## Candidates among crystals of space group Pm-3m for a required bulk modulus

Calculations with LDA in VASP were performed for one candidate at a time, in order to identify among 11 crystals of space group Pm-3m one whose bulk modulus is 227.2 GPa, within 7.0 GPa. Earlier calculations have provided the mean nearest-neighbour distance for each candidate. These values are given below.

| candidate | mean nearest-neighbour distance (Å) |
|---|---|
| YGa3N4 | 2.21 |
| CdHg3Te4 | 2.98 |
| Ga3InN4 | 2.16 |
| Sn3PbS4 | 2.87 |
| Sc3TiN4 | 2.18 |
| ScAl3N4 | 2.08 |
| YIn3N4 | 2.34 |
| YAl3N4 | 2.16 |
| Ge | 2.66 |
| Fe3RhN | 2.00 |
| As | 2.68 |

Earlier results for crystals of space group Pm-3m show that those with a larger mean nearest-neighbour distance mostly have a lower bulk modulus. This relation was used to guide the choice of candidates.

For Sn3PbS4, the first candidate, the calculation gave 67.4 GPa. As the value fell short of the target, Ga3InN4, whose mean nearest-neighbour distance is smaller at 2.16 Å, was calculated next and gave 223.6 GPa. The calculation for Ga3InN4 gave 223.6 GPa, which satisfies the target of 227.2 GPa, after two runs in total.